Using PBEsol in VASP, we searched for the share of Ga replaced by As at which Sc3Ga3In2N8 (Pm) has a volume per atom of 14.0 Å³, within 0.1 Å³. Only 0, 33.3, 66.7 and 100 % are available as settings for the runs.

A first calculation at 0 % yields 13.4 Å³. Since the first run used an extreme setting and came out too low, the search could only continue in one direction. 33.3 % was next and gave 13.6 Å³. A straight line through the last two runs points to about 100 %. The run at 100 %, the nearest setting, gives 14.8 Å³. A straight line through the last two runs reaches the target at about 56 %. The nearest available setting is 66.7 %, which gives 14.0 Å³. This is within the tolerance, and the search ends.

We list the runs in the table below. They appear in the order in which they were made.

```
share replaced (%)  volume per atom (Å³)
0                                   13.4
33.3                                13.6
100                                 14.8
66.7                                14.0
```